### Identifying a crystal with a chosen density among crystals that contain copper

Among 9 crystals that contain copper, the aim is a density of 12.368 g/cm³ (tolerance 0.300 g/cm³). Candidates are calculated one by one using MACE-MPA-0 in MACE.

The following table gives the known mean atomic mass of every candidate.

\begin{tabular}{lrr}
\hline
candidate & structure & mean atomic mass (u) \\
\hline
CoCu & C2/m & 61.24 \\
CuPt & R-3m & 129.31 \\
ZnCu2O3 & Pmmn & 40.08 \\
InCuO & P4\_322 & 64.79 \\
AlInCu2S4 & P-3m1 & 49.64 \\
CuMo2 & fluorite & 85.15 \\
CuAu2Pd3Sn2 & Pmm2 & 126.77 \\
LiCu & CsCl type & 35.24 \\
HfIn2Cu2SnO8 & Imm2 & 55.85 \\
\hline
\end{tabular}

For crystals that contain copper, a higher density has mostly been found together with a higher mean atomic mass, and the selection relies on this.

1. We start with CuMo2, which gives 8.702 g/cm³.
2. The value is too low. Next comes CuAu2Pd3Sn2, with a higher mean atomic mass of 126.77 u, giving 12.296 g/cm³.

No further candidates need to be examined, since this crystal meets the tolerance.